### Screening crystals that contain lead by band gap

We want to find, among 8 crystals that contain lead, a crystal whose band gap is 0.605 eV, allowing 0.070 eV. The band gap is calculated for one candidate after another with r2SCAN+rVV10 in the unnamed plane-wave code. The following table lists the formation energy for each candidate, taken from earlier calculations.

| candidate | formation energy (eV/atom) |
|---|---|
| PbSbS2Br (C2/m) | -0.6874 |
| KPb2BiO6 (I-42m) | -1.1754 |
| Pb2TeSe (R3m) | -0.3398 |
| PbSe (rock salt) | -0.6767 |
| Pb3TeS2 (Cmcm) | -0.5951 |
| La2TiPbO6 (R-3) | -3.0934 |
| PbZrO3 (cubic perovskite) | -2.7122 |
| SnPbO3 (cubic perovskite) | -1.6253 |

Among crystals that contain lead, a higher formation energy has mostly gone with a smaller band gap in earlier results. We use this to decide which candidate to try.

We start with Pb3TeS2, which gives 0.433 eV. The result falls short of the target. Next comes PbSbS2Br, with a lower formation energy of -0.6874 eV/atom, and it gives 1.404 eV. Since the value is too high, we pick a candidate with a higher formation energy. That is PbSe, at -0.6767 eV/atom, which yields 0.565 eV. This crystal satisfies the requirement, and we can stop after three runs.